The minimum direct gap of Li4CuAuSb2 (R3m) should come to 0.303 eV, within 0.010 eV. I searched for the biaxial strain in the (0001) plane that does this, using mBJ in VASP. I didn't relax the structures with the method used here. They had been relaxed with PBEsol beforehand. The calculations can only be done at 0, +1, +2 and +3 %, so those are the values to pick from.

I began with a run at +3 %. It came out at 0.159 eV. Since the first setting sits at the edge of the range and fell short, only one direction is open. I ran +1 % next. The result is 0.304 eV. This lies within the tolerance of the target. The search took two runs.